### The pressure at which Ba2TiSnO6 (Fm-3m) reaches a target band gap

The aim here is to find the pressure that gives Ba2TiSnO6 (Fm-3m) a band gap of 2.509 eV within 0.020 eV. All calculations were done with optB88-vdW in SIESTA. Only 0, 2, 4, 6 and 8 GPa can be used as settings.

I started at 0 GPa, which gives 2.384 eV. The value from the first run, taken at an end of the range, was too low. The settings left to try all lie on the same side of it. Of these, 2 GPa is next, with a result of 2.498 eV. This is within the tolerance of the target, so I stopped the search here.